We want to find the biaxial strain in the (0001) plane at which In3P2N (P3m1) has a mean nearest-neighbour distance of 2.3634 Å, give or take 0.0010 Å. To get there, we run PBEsol in VASP. The runs are limited to -1.6, -0.8, 0, +0.8 and +1.6 %, with nothing in between.

First try: 0 %, which gives 2.3532 Å. The value so far is too low, and we know that stretching a crystal usually moves its atoms apart. That points us to +0.8 %, which gives 2.3595 Å. A straight line through the last two runs hits the target at about +1.30 %. The nearest setting we can use is +1.6 %, which gives 2.3661 Å. We end up between +0.8 % and +1.6 %, two adjacent settings whose results straddle 2.3634 Å. Neither is close enough. If we pick the nearer, that's +1.6 % at 2.3661 Å, and a straight line between the two results crosses the target at around +1.27 %.